## Biaxial strain in the (100) plane as a handle on the mean nearest-neighbour distance of Li3PO4 (Pmn2_1)

Let's find, for Li3PO4 (Pmn2_1), the biaxial strain in the (100) plane at which the mean nearest-neighbour distance is 1.698 Å, allowing 0.001 Å either way. The calculations are done with PBE in VASP. Before guessing, remember that the setting can only be -1.5, -0.75, 0, +0.75 and +1.5 %, because those are the runs we are able to do.

Starting with +1.5 %, the result is 1.710 Å. We are too high at this point. The physics helps here: stretching a crystal usually moves its atoms apart. So we move to 0 %, and that gives 1.704 Å.

Put a straight line through the last two results and it crosses the target around -1.50 %. The closest setting on offer is -1.5 %, which gives 1.698 Å. That is within the tolerance, so we stop.